**Data for HfNF (half-Heusler): volume per atom against strain along [111] under uniaxial stress**

For HfNF (half-Heusler), the strain along [111] under uniaxial stress is to be found at which the volume per atom equals 10.753 Å³ to within 0.004 Å³. The question is answered by calculations with LDA, using VASP. No settings other than -3.6, -2.4, -1.2 and 0 % were considered in the calculations.

The value obtained in the first run, at 0 %, is 10.810 Å³. The next run used -1.2 %, which gave 10.782 Å³. This setting was chosen on the side indicated by physics, since stretching a crystal usually gives it more volume and the preceding value was too high. The last two runs, joined by a straight line, place the target at about -2.4 %. At -2.4 %, the nearest setting available, 10.754 Å³ is obtained. The deviation from the target is within the tolerance. The search was therefore closed.